Problem: at which strain along [0001] under uniaxial stress does the mean nearest-neighbour distance of ZrHfGeN (R3m) reach 2.3717 Å, within 0.0006 Å? Calculations with PBEsol in VASP 6.6.1 answer this. At settings other than -3, -1.5, 0, +1.5 and +3 %, no runs are possible.

The first run, at 0 %, gives 2.3763 Å. Next step: -1.5 %, chosen because the value is too high and stretching a crystal usually moves its atoms apart. This run gives 2.3733 Å. The straight line through the last two points meets the target near -2.3 %. Next, then, is -3 %, with 2.3704 Å. Between the neighbouring settings -3 % and -1.5 % the result passes the target of 2.3717 Å, yet both miss the tolerance. So the search ends without a match. -3 % comes closest with 2.3704 Å, and a straight line between the two points gives about -2.3 % for the target.